Which of the crystals that contain vanadium has the wanted maximum zone-centre phonon frequency without LO shift

The task is to find which of 10 crystals that contain vanadium has a maximum zone-centre phonon frequency without LO shift of 804.0 cm⁻¹, within 20.0 cm⁻¹. The maximum zone-centre phonon frequency without LO shift is calculated for one candidate at a time with r2SCAN in the unnamed plane-wave code. The following table gives the known mean atomic mass of each candidate.

| candidate | mean atomic mass (u) |
|---|---|
| VB (Cmcm) | 30.88 |
| TaVC2 (P4/mmm) | 63.98 |
| V3Pt (Pm-3n) | 86.98 |
| TaVW2 (P4/mmm) | 149.89 |
| TiVMoC2 (R3m) | 43.76 |
| V3Ir (Pm-3n) | 86.26 |
| NbVO4 (Pmn2_1) | 34.64 |
| TaVC2 (R3m) | 63.98 |
| Ti3VSi2Ge2 (Pmmm) | 49.50 |
| TaVMoP3 (P3m1) | 70.13 |

The search is guided by a trend seen in earlier results for crystals that contain vanadium. Those with a higher mean atomic mass mostly have a lower maximum zone-centre phonon frequency without LO shift.

Our first calculation, for TaVMoP3, gives a maximum zone-centre phonon frequency without LO shift of 421.9 cm⁻¹. Since the value is too low, we pick VB, whose mean atomic mass is lower at 30.88 u. The calculation gives 791.3 cm⁻¹. That settles it after two runs: this crystal is the one we were looking for.